# Determination of the biaxial strain in the (100) plane at which Ca2WTeO8 (I-4) attains a prescribed density

The aim is to find the biaxial strain in the (100) plane that brings the density of Ca2WTeO8 (I-4) to 5.68 g/cm³, within 0.01 g/cm³. This is done by a sequence of calculations with PBEsol in VASP 6.6.1. The settings open to calculation are restricted to -3, -2, -1 and 0 %.

The starting point is −3 %, for which 5.74 g/cm³ is found. Because the current result is too high and stretching a crystal usually lowers its density, the search proceeds to −1 %. The value found there is 5.63 g/cm³. A linear estimate from the last two runs places the target at about −1.9 %. The run is therefore made at −2 %, the nearest available setting, and yields 5.69 g/cm³. With this result the target of 5.68 g/cm³ is reached within the tolerance, and the search is ended.